# Tuning the volume per atom of BaCaHf2O6 (I-42m) through the pressure

For BaCaHf2O6 (I-42m), the aim is a volume per atom of 13.22 Å³, within 0.02 Å³, and the quantity to be varied is the pressure. The calculations were carried out at the PBEsol level in Quantum ESPRESSO. Calculations are, however, available only at 0, 1.5, 3 and 4.5 GPa, so the answer must be drawn from these settings alone.

The first run, at 0 GPa, gives 13.56 Å³. Because pressure lowers the volume per atom, a value that is too high indicates which side of the range to explore. The next run, at 3 GPa, yields 13.32 Å³. A linear estimate from the last two points places the target near 4.2 GPa, so the next run is at 4.5 GPa, the closest setting available. It gives 13.21 Å³. As this is within the tolerance of the target, the search is complete, having required three runs in all.